For Rb2InAgBr6 (Fm-3m), which biaxial strain in the (001) plane brings the density to 4.66 g/cm³, give or take 0.01 g/cm³? We find out by running PBEsol in VASP. In this set of calculations, runs are possible at -2.4, -1.2, 0, +1.2 and +2.4 % and nowhere in between.

A first run at 0 % comes out at 4.53 g/cm³. We are too low at the moment. Recall that stretching a crystal usually lowers its density. Following that, we try -1.2 % next, which gives 4.60 g/cm³. From a linear estimate, the target should lie near -2.2 %. The closest setting available is -2.4 %, giving 4.66 g/cm³. That is within the tolerance, so the search ends here after three runs.